Screening crystals that contain selenium by band gap

Which of the 11 crystals that contain selenium has a band gap of 0.85 eV, within 0.08 eV, is found by calculating candidates in turn with LAK in VASP. The geometries come from an earlier relaxation with LDA.

The following table lists the mean atomic mass of the candidates, which is known beforehand.

| candidate | structure | mean atomic mass (u) |
|---|---|---|
| CdPbTeSe | R3m | 131.55 |
| Sn4SeS7 | R3m | 64.85 |
| Pb2SeS | C2/m | 131.36 |
| Cs2Rb2WSeO6 | P3 | 66.30 |
| Zn5HgSe6 | P3m1 | 83.44 |
| Zn3Cd2Se2S3 | R3m | 67.51 |
| Na2Bi2Se3S | Imm2 | 91.61 |
| Li7TaSe6 | R3 | 50.24 |
| CsHgSbSe3 | Cmc2_1 | 115.36 |
| Pb2SeS | P-1 | 131.36 |
| Cs3RbWSeO6 | P3 | 70.25 |

In earlier results for crystals that contain selenium, the mean atomic mass and the band gap mostly move in opposite directions: a higher mean atomic mass, a smaller band gap. This trend guides the search among the candidates.

We start with Zn5HgSe6. The result is 1.32 eV.

The value is above the target. The next candidate, Na2Bi2Se3S, has a higher mean atomic mass of 91.61 u and yields 1.00 eV.

Too high, so a higher mean atomic mass is chosen: CsHgSbSe3, at 115.36 u. Result: 1.21 eV.

For CsHgSbSe3, the value moved away from the target. This shows that the mean atomic mass is not the only factor. We continue. To lower the result, Pb2SeS (P-1) is taken next, with a higher mean atomic mass of 131.36 u. It gives 0.77 eV.

This crystal meets the target 0.85 eV within the tolerance, so it is the one sought. The search ends after four runs.